# Solution: a crystal among crystals of space group P-6m2 that contain copper with a set product of resistivity and mean free path

We search 11 crystals of space group P-6m2 that contain copper for a product of resistivity and mean free path of 7.111 ×10⁻¹⁶ Ω m², allowing 0.700 ×10⁻¹⁶ Ω m². The candidates are calculated one after another with PBEsol, using VASP 6.6.1.

Earlier calculations give the volume per atom of each candidate, as listed in the table below.

| candidate | volume per atom (Å³) |
|---|---|
| Cu2AgSb | 17.374 |
| Sr2NiCuAs2 | 21.413 |
| CuIr3 | 13.613 |
| InCu2Sn | 18.152 |
| Cu2SnSb | 18.649 |
| InCu5 | 13.383 |
| NiCu5 | 11.164 |
| Cu5Sn | 13.900 |
| InCu2Sb | 18.326 |
| Sr2NiCuP2 | 19.752 |
| Sr2NiCuSb2 | 24.994 |

In crystals of space group P-6m2 that contain copper, as earlier results show, the product of resistivity and mean free path is mostly larger where the volume per atom is larger. This points to which candidate to take.

We begin with Cu2AgSb. Its product of resistivity and mean free path comes out as 7.960 ×10⁻¹⁶ Ω m². The result is above the target. We therefore turn to a crystal with a smaller volume per atom, namely Cu5Sn (13.900 Å³), and obtain 8.637 ×10⁻¹⁶ Ω m². For Cu5Sn, the value went the wrong way, contrary to the rule of thumb. The volume per atom clearly does not decide everything, and we go on. To bring the value down, we pick a crystal whose volume per atom is smaller: InCu5, at 13.383 Å³. The result is 9.950 ×10⁻¹⁶ Ω m². The result for InCu5 moved away from the target, against the rule of thumb, so the volume per atom is not all that counts. The search continues. Since the value is too high, we choose NiCu5, whose volume per atom is smaller, at 11.164 Å³. Its result is 7.292 ×10⁻¹⁶ Ω m². No further crystals need to be checked, since this one is within the tolerance of the target.